## Searching crystals of space group P4/mmm for a chosen basal-plane phonon-limited resistivity at 300 K

We looked among 13 crystals of space group P4/mmm for one whose basal-plane phonon-limited resistivity at 300 K came to 35.6 μΩ cm, within 2.0 μΩ cm, calculating one candidate after another with PBEsol in the unnamed code.

The Drude plasma energy of the candidates had been calculated before, and the values appear in the table below.

\begin{tabular}{lr}
\hline
candidate & Drude plasma energy (eV) \\
\hline
ZrTaSi2 & 4.33 \\
Pt3Ru & 7.08 \\
Y3Zn2Cu & 3.43 \\
ZrHfCO & 6.91 \\
CuPt3 & 7.07 \\
TaW2Mo & 7.00 \\
MgZr2Ti & 3.74 \\
TiAl2Ni & 4.31 \\
NbPtRu2 & 6.02 \\
ZrHfB2 & 6.93 \\
Ti2GaCu & 4.14 \\
AlRh2Mo & 5.20 \\
TaAl3Ni2 & 4.76 \\
\hline
\end{tabular}

For crystals of space group P4/mmm, earlier results suggested that a higher Drude plasma energy usually meant a lower basal-plane phonon-limited resistivity at 300 K, so the search followed that lead. First came NbPtRu2, and its basal-plane phonon-limited resistivity at 300 K turned out to be 11.4 μΩ cm. Since the value was below the target, Ti2GaCu was tried next, with a lower Drude plasma energy of 4.14 eV. The result was 22.5 μΩ cm. Too low, and the search moved to a lower Drude plasma energy, choosing Y3Zn2Cu (3.43 eV), which gave 64.4 μΩ cm. A linear estimate from the last two results pointed to a Drude plasma energy of roughly 3.92 eV. The closest candidate left was MgZr2Ti (3.74 eV), which gave 35.9 μΩ cm. With that result, the search had found its crystal after four runs.